### A crystal with a chosen density among crystals of space group P4/mmm that contain osmium

Task: among 14 crystals of space group P4/mmm that contain osmium, find one with a density of 10.190 g/cm³, within 0.400 g/cm³. Method: PBE. Program: VASP. One candidate per run. The mean atomic mass is already known for each candidate:

```
candidate   mean atomic mass (u)
CaOs2H                       105
Os                           190
Ti2CdOs2                     118
OsTe                         159
AuOs3                        192
Al3Os                         68
LaRu2OsSi2                    98
OsB2Sb3                       96
Ti2OsB2                       62
NiOs                         124
Ag3Os                        128
TbOsB                        120
CaOsH                         77
CaOs                         115
```

Earlier results for crystals of space group P4/mmm that contain osmium show a trend. Those with a higher mean atomic mass mostly have a higher density. This guides the choice of candidates.

Start with AuOs3. The run gives 20.371 g/cm³. Too high. So the next candidate has a lower mean atomic mass. This is LaRu2OsSi2, at 98 u. Result: 7.962 g/cm³. A linear estimate places the target near a mean atomic mass of 115 u. The next candidate is CaOs (115 u), the closest of those remaining, with a result of 9.990 g/cm³. It meets the target of 10.190 g/cm³ within the tolerance. The search stops after three runs.